The aim is to find the biaxial strain in the (0001) plane for which ZnCdTe2 (R3m) has a mean nearest-neighbour distance of 2.6815 Å, to within 0.0010 Å. Calculations with PBE+D3, carried out in CP2K 2026.2, serve this purpose. Calculations can be performed only at the following settings: -3.6, -2.4, -1.2 and 0 %.

At 0 %, the first run produces a value of 2.7008 Å.

The result so far is too high. The relation that stretching a crystal usually moves its atoms apart determines the side on which the search continues, and the calculation at -1.2 % yields 2.6915 Å.

A straight line fitted to the last two values meets the target at approximately -2.5 %. The run at -2.4 %, the setting closest to this estimate, returns 2.6818 Å.

This value lies within the tolerance, and the search concludes.